The question is which of 9 crystals that contain hafnium has an elastic constant C33 of 447.96 GPa, within 10.00 GPa. The elastic constant C33 is calculated for one candidate at a time with PET-OMAD-S in UPET.

Earlier calculations give the formation energy for every candidate, listed below.

```
candidate           formation energy (eV/atom)
Hf2Rh (I4/mcm)                           -0.57
Hf2ZnCuSi4 (P-4m2)                       -0.52
HfAlTlP2 (P-4m2)                         -0.23
HfTi2N3 (I4/mmm)                         -1.94
HfTa4C5 (R-3m)                           -0.78
HfTiTaN3 (P-3m1)                         -1.66
Hf5C2N3 (R-3m)                           -1.64
Hf3Ta2Nb2N7 (R3m)                        -1.48
Zr2HfTaN4 (P3m1)                         -1.78
```

Earlier results show that, for crystals that contain hafnium, those with a higher formation energy mostly have a lower elastic constant C33. The choice of candidates follows this. The first candidate is HfAlTlP2, with an elastic constant C33 of 50.81 GPa. That is too low, so the next candidate should have a lower formation energy: HfTiTaN3, with -1.66 eV/atom. It gives 389.92 GPa. Drawing a straight line through the last two points, the target corresponds to a formation energy near -1.90 eV/atom. The nearest remaining crystal is HfTi2N3 (-1.94 eV/atom), which gives 520.41 GPa. Fitting a straight line to the last two results suggests a formation energy of about -1.78 eV/atom. Among the remaining candidates, Zr2HfTaN4 (-1.78 eV/atom) is nearest, and it gives 449.99 GPa. So this is the one, and the search ends after four runs.